We want to find the share of Se replaced by S at which BiSb3Se6 (R3m) has a density of 5.26 g/cm³, give or take 0.04 g/cm³. The runs use rev-vdW-DF2 in VASP. Only the following settings are available for runs: 0, 16.7, 66.7, 91.7 and 100 %.

To begin, we calculate at 66.7 %. The result is 5.55 g/cm³. That is too high, and one run does not tell us which way to go, so we try 0 % next. It gives 6.33 g/cm³. A straight line through the last two runs reaches the target at about 91.5 %. The nearest available setting is 91.7 %, which gives 5.25 g/cm³. Since the value is within the tolerance, the workflow stops at this point.